Tuning the mean nearest-neighbour distance of GaSe (R3m) by pressure

This search finds the pressure that brings the mean nearest-neighbour distance of GaSe (R3m) to 2.4251 Å, with a tolerance of 0.0020 Å. All runs were done with HSE06+D3 in VASP. For this question, the choice is limited to 0, 1.5, 3 and 4.5 GPa, since those are the only settings at which runs are possible.

Starting at 4.5 GPa, we obtain 2.4133 Å. The current value is too low, and pressure usually brings the atoms closer together. This points to 1.5 GPa as the next setting. The run gives 2.4390 Å. Drawing a straight line through the last two results, the target falls at about 3.1 GPa. The nearest setting we can use is 3 GPa. It gives 2.4254 Å. That result is close enough to the target, and the search ends.

The runs described above are listed here in the order in which they were carried out.

| pressure (GPa) | mean nearest-neighbour distance (Å) |
|---|---|
| 4.5 | 2.4133 |
| 1.5 | 2.4390 |
| 3 | 2.4254 |